## A screen of crystals of two elements by maximum instantaneous d-shell moment

Among 13 crystals of two elements, we look for one with a maximum instantaneous d-shell moment of 0.942 μB, within 0.040 μB, calculating each candidate separately with PBEsol+DMFT in w2dynamics. Structural relaxation was done beforehand, with r2SCAN. The DMFT results are for the paramagnetic state at 600 K. The maximum lasting d-shell moment of each candidate is known from earlier calculations and is listed below.

\begin{tabular}{lrr}
\hline
candidate & structure & max. lasting moment of a d shell (μB) \\
\hline
NbSi2 & I4/mmm & 0.088 \\
CoW & P4/mmm & 0.157 \\
Nb15In & Pm-3m & 0.133 \\
NiSn & CsCl type & 0.041 \\
Zr3Mo2 & R-3m & 0.088 \\
RuGe & P2\_13 & 0.085 \\
NiCu3 & P6\_3/mmc & 0.154 \\
TaPd & P4/mmm & 0.000 \\
In2Ru & Fddd & 0.050 \\
Ta5V & Cmmm & 0.544 \\
Pd3Se2 & R32 & 0.030 \\
CoGe2 & I4/mcm & 0.097 \\
TiSe2 & P4\_2/mnm & 0.063 \\
\hline
\end{tabular}

Among crystals of two elements, a larger maximum lasting d-shell moment mostly goes with a larger maximum instantaneous d-shell moment, according to earlier results. The search uses this to choose the next candidate. We start with TiSe2, which gives 1.499 μB. To bring the value down, the search moves to a smaller maximum lasting d-shell moment. With 0.000 μB, TaPd is chosen, and it gives 0.825 μB. A linear estimate from the last two results places the target near a maximum lasting d-shell moment of 0.011 μB. The closest remaining candidate is Pd3Se2 (0.030 μB), which yields 0.828 μB. The value falls short of the target, so the next choice is In2Ru, whose maximum lasting d-shell moment is larger at 0.050 μB. Its result is 1.482 μB. This is too high, so a crystal with a smaller maximum lasting d-shell moment is tried next: NiSn, whose maximum lasting d-shell moment is 0.041 μB. It gives 0.928 μB. This crystal meets the target within the tolerance, which ends the search after five runs.